Screening films that contain zinc by ionisation energy

Which of 10 films that contain zinc has an ionisation energy of 4.188 eV, within 0.060 eV? The ionisation energy is calculated for one candidate at a time with r2SCAN+D3(BJ) in the unnamed plane-wave code.

The table lists the mean nearest-neighbour distance of each candidate, taken from earlier calculations.

```
candidate             crystal structure                    film  mean nearest-neighbour distance (Å)
ZnCN2(110)                        I-42d                   9.3 Å                                1.392
InGaZnO4(11-20)                     R3m                   6.6 Å                                1.929
ZnAlInO4(11-20)                     R3m                   8.2 Å                                1.900
ZnP2(100)                        Pna2_1                   4.6 Å                                2.213
LiZnP(110)                 half-Heusler                  14.2 Å                                2.419
Zn2SeS(11-20)                      P3m1                   5.8 Å                                2.304
MgZnO2(010)                        C2/m                   6.0 Å                                1.989
Zn2SiO4(010)                       Pbam                  14.0 Å                                1.830
Zn5Be15Te2S18(11-20)                  –  9 Å, Te at the surface                                2.086
ZnO(110)                       P4_2/mnm                   5.9 Å                                1.867
```

In earlier results on films that contain zinc, the ionisation energy was mostly lower for those with a larger mean nearest-neighbour distance. This trend guides the choice. The first candidate is Zn2SeS(11-20), with an ionisation energy of 6.300 eV. The value is too high. Moving to a larger mean nearest-neighbour distance, we take LiZnP(110), whose mean nearest-neighbour distance is 2.419 Å, and obtain 4.181 eV. That matches the target of 4.188 eV, and the search among the crystals stops here.